Which of the crystals of space group Pm has the wanted volume per atom

Here the question is which of 11 crystals of space group Pm gives a volume per atom of 11.40 Å³. A deviation of 0.60 Å³ is allowed. The volume per atom is calculated candidate by candidate, using PBEsol in VASP.

The table lists the mean atomic mass of each candidate. These values are already known.

| candidate | mean atomic mass (u) |
|---|---|
| Si3Sn3P8 | 49.16 |
| TiPtIr2Si4 | 92.47 |
| TiNbVWO8 | 41.96 |
| AlIn7AsP7 | 70.15 |
| Ru4Si3Ge | 70.15 |
| Zn3Cd3Te4SeS | 96.23 |
| CuAg2AuPd2Sn2 | 115.81 |
| NaLiSc2Hf4O12 | 51.29 |
| ZrCu2PbTe4 | 116.99 |
| Ga3In3Sb3AsP2 | 87.98 |
| Ga6Sb5As | 91.84 |

For crystals of space group Pm, earlier results link two properties. When the mean atomic mass is higher, the volume per atom is mostly larger. The search follows this trend. The first calculation is for CuAg2AuPd2Sn2. It gives a volume per atom of 16.81 Å³. This lies above the target. A lower mean atomic mass should help. TiPtIr2Si4 is taken next, with a mean atomic mass of 92.47 u. The result is 14.77 Å³. A straight line through the last two results puts the target at a mean atomic mass of about 53.91 u. Among the crystals left, NaLiSc2Hf4O12 comes nearest, at 51.29 u. It gives 11.56 Å³. That is close enough to 11.40 Å³. So this crystal is the answer. It took three runs.